Searching films with (11-20) faces for a target net spin moment per atom

Using PBEsol in the unnamed code, we look through 11 films with (11-20) faces one by one for a net spin moment per atom of 2.460 μB, within 0.040 μB.

The table below lists the mean nearest-neighbour distance for each candidate, taken from earlier calculations.

| candidate | crystal structure | film | mean nearest-neighbour distance (Å) |
|---|---|---|---|
| CoNiCu4(11-20) | R-3m | 5.7 Å | 2.31 |
| Mn2TeSe(11-20) | R3m | 8.5 Å | 2.52 |
| VTl2CS(11-20) | P-6m2 | 6.9 Å | 2.36 |
| LiFeO2(11-20) | R-3m | 5.6 Å | 1.90 |
| Co3Ru4(11-20) | R-3m | 3.9 Å | 2.39 |
| CoW(11-20) | WC type | 4.0 Å | 2.44 |
| Ta2Nb3VC3(11-20) | – | 9 Å, V at the surface | 2.09 |
| MgZnCuO3(11-20) | P3m1 | 8.0 Å | 1.89 |
| CoPt(11-20) | WC type | 6.7 Å | 2.46 |
| NaCrS2(11-20) | R-3m | 7.1 Å | 2.41 |
| AlCo2(11-20) | P-3m1 | 7.9 Å | 2.37 |

For films with (11-20) faces, previous results suggest that the net spin moment per atom is usually larger when the mean nearest-neighbour distance is larger. This steers the search.

The search begins with Co3Ru4(11-20), giving 0.589 μB.

Too low, then, so we look for a larger mean nearest-neighbour distance and pick Mn2TeSe(11-20) (2.52 Å). The result is 2.448 μB.

This is the crystal we were looking for, so the search ends here.